I want the pressure that brings the mean nearest-neighbour distance of Ti2NiMo3 (Cm) to 2.638 Å, within 0.001 Å, and I find it through MACE-MPA-0 calculations in MACE. The workflow only runs at a fixed set of settings, so I can choose among 0, 1.5, 3 and 6 GPa and no other values.

At 0 GPa, the first calculation yields 2.644 Å. So far the result has been too high. Pressure usually brings the atoms closer together, which is why I chose 3 GPa for the next run. The result was 2.632 Å. A linear estimate from the last two runs puts the target near 1.5 GPa, so I run at 1.5 GPa, the closest setting available. It gives 2.638 Å. The value is within the tolerance, which completes the search in three runs.

For reference, here are all the runs from this workflow in the order in which they were carried out.

```
pressure (GPa)  mean nearest-neighbour distance (Å)
0                                             2.644
3                                             2.632
1.5                                           2.638
```